Runs with rev-vdW-DF2 in VASP 6.6.1 determine at which biaxial strain in the (0001) plane the volume per atom of C (R-3m) equals 8.86 Å³, within 0.03 Å³. The search is limited to the settings -1.6, -0.8, 0, +0.8 and +1.6 %.

A first run at 0 % returns 9.01 Å³. Because stretching a crystal usually gives it more volume, a result that is too high points to −0.8 % as the next setting. That run gives 8.85 Å³. With the result inside the tolerance around the target of 8.86 Å³, the search finishes after two runs.